We search 16 crystals that contain potassium for a minimum direct gap of 4.95 eV. The tolerance is 0.30 eV. Candidates are calculated one after the other with GLLB-SC in GPAW. We used structures relaxed with PBEsol.

The known mean atomic masses of the candidates are as follows.

| candidate | mean atomic mass (u) |
|---|---|
| K4HgP2 (R-3m) | 60 |
| KAlTe2 (I4/mcm) | 80 |
| KAg2PS4 (I-42m) | 52 |
| K2GaAgCl6 (Fm-3m) | 47 |
| KBiS2 (R-3m) | 78 |
| K2NbSbO6 (P4/mmm) | 39 |
| KSc2CuO4 (C2/m) | 32 |
| CsKH2F4 (I422) | 31 |
| K2Te (antifluorite) | 69 |
| KScO2 (R-3m) | 29 |
| RbKSn2O3 (R-3m) | 59 |
| KNaSe (Pnma) | 47 |
| K3NaS2O8 (P-3m1) | 24 |
| KSr2AsI2 (P-6m2) | 91 |
| K4ZnAs2 (R-3m) | 53 |
| KCNO (R3m) | 20 |

The choice follows a trend from earlier results for crystals that contain potassium: where the mean atomic mass is higher, the minimum direct gap is mostly smaller.

1. A first calculation, for KAg2PS4, gives 2.97 eV.
2. Since the value is too low, we try K2NbSbO6. Its mean atomic mass of 39 u is lower. The result is 3.12 eV.
3. Since this is too low, a crystal with a lower mean atomic mass is taken next: K3NaS2O8, with a mean atomic mass of 24 u, which gives 10.09 eV.
4. By a straight line through the last two points, the target lies near a mean atomic mass of 35 u. We take KSc2CuO4, with 32 u, and obtain 5.20 eV.

This crystal matches the target of 4.95 eV. No further candidates are needed.